A search among crystals of three elements for a specified maximum instantaneous d-shell moment

Among 11 crystals of three elements, a crystal with a maximum instantaneous d-shell moment of 2.83 μB, within 0.09 μB, is sought. The candidates are calculated individually with PBEsol+DMFT in w2dynamics. Prior to these calculations, all structures were relaxed using r2SCAN. DMFT describes the paramagnet at 600 K.

Earlier calculations provide the maximum lasting d-shell moment for every candidate, as given in the following table.

```
candidate     structure  max. lasting moment of a d shell (μB)
Al4FeOs          Pmc2_1                                   0.48
Mn3MoO6             R-3                                   4.80
Ta5NbC3            P31m                                   0.02
Ba2NiF6          I4/mmm                                   1.93
Cr4GaTl          P4/nmm                                   1.37
Fe2CoPb           F-43m                                   2.61
RbCr5S8            C2/m                                   3.07
NiPtGe           P4/nmm                                   0.03
MgNiSb     half-Heusler                                   0.06
Hf5TiSi4           P4/m                                   0.34
HfCo2Si2         I4/mmm                                   0.13
```

The selection is guided by a trend seen in earlier results for crystals of three elements: those with a larger maximum lasting d-shell moment tend to have a larger maximum instantaneous d-shell moment. For the first candidate, MgNiSb, the maximum instantaneous d-shell moment comes out as 0.90 μB. The last value being too low, Fe2CoPb follows, with a larger maximum lasting d-shell moment of 2.61 μB. It returns 2.78 μB. With this result inside the tolerance, the crystal is identified and the search stops.